The volume per atom of LaMn4Al8 (I4/mmm) should come to 15.1 Å³ (tolerance 0.1 Å³). The biaxial strain in the (001) plane is varied, and each setting is calculated with MACE-MPA-0 in MACE 0.3.16. We can set up runs at -2.25, -1.5, -0.75 and 0 % and at no other setting.

At 0 % the result is 15.6 Å³. Stretching a crystal usually gives it more volume. With the value too high, that points to −1.5 % as the next setting. Result: 15.3 Å³. A straight line through the last two runs reaches the target at about −2.50 %. The nearest available setting is −2.25 %, which gives 15.1 Å³. That is within the tolerance of the target, so the search stops here.

Below are the runs, in the order they were done.

```json
[
  {"strain (%)": 0, "volume per atom (Å³)": 15.6},
  {"strain (%)": -1.5, "volume per atom (Å³)": 15.3},
  {"strain (%)": -2.25, "volume per atom (Å³)": 15.1}
]
```